## Search over share of Co replaced by Zn for a given distance to the site's neighbours of YCo5 (P6/mmm)

This search varies the share of Co replaced by Zn for YCo5 (P6/mmm). The target distance to the site's neighbours is 2.429 Å, within 0.001 Å. Each run is a calculation with PBEsol in VASP. Runs are possible only at 0, 3.33, 6.67 and 10 %.

First run at 10 %. Result: 2.431 Å. Run 1 was at an end of the available range. The value was too high. The search continues on the one remaining side. Setting 6.67 % gives 2.429 Å. This is close enough. The search stops.